# Adjusting the biaxial strain in the (0001) plane to obtain a given strain normal to the plane in ScInN2 (R-3m)

To find the biaxial strain in the (0001) plane for which the strain normal to the plane of ScInN2 (R-3m) is 1.11 % (within 0.10 %), I ran a series of PBE calculations in CP2K 2026.2. Only -2, -1, +1 and +2 % can be used as settings.

A first run at −1 % results in 0.52 %.

The value so far is too low. Since a crystal that is stretched in a plane usually gets thinner across it, I moved to −2 %, which gave 1.06 %.

The value is within the tolerance, so the search was complete after two runs.